The search concerns MnFeP (P-62m) and asks which share of P replaced by Sb brings its volume per atom to 12.73 Å³, within 0.20 Å³. The answer is obtained from r2SCAN calculations in VASP 6.6.1. Calculations are available only at 0, 33.3, 66.7 and 100 %.

The first run, at 100 %, gives 16.27 Å³. A value that is too high at the very edge of the range leaves only one direction open. Accordingly, 66.7 % is tried next, with a result of 14.64 Å³. On a linear estimate from the last two points, the target would be met at about 28 %. A run at 33.3 %, the nearest setting available, gives 12.75 Å³. This is within the tolerance of the target, and the search ends here.